Goal: find the shear strain between [001] and [100] at which the mean nearest-neighbour distance of Al2B3PN4 (Imm2) reaches 1.7418 Å, within 0.0009 Å. We run PBE calculations in VASP. The only settings we can calculate are 0, +1.12, +2.25 and +3.38 %.

First run at 0 %: 1.7599 Å.

The first run sits at an end of the available settings and comes out too high. That leaves settings on one side only. Next is +2.25 %, which gives 1.7481 Å.

Drawing a straight line through the last two points puts the target near +3.5 %. At +3.38 %, the nearest option, we obtain 1.7421 Å.

That is within the tolerance. The search takes three runs in total.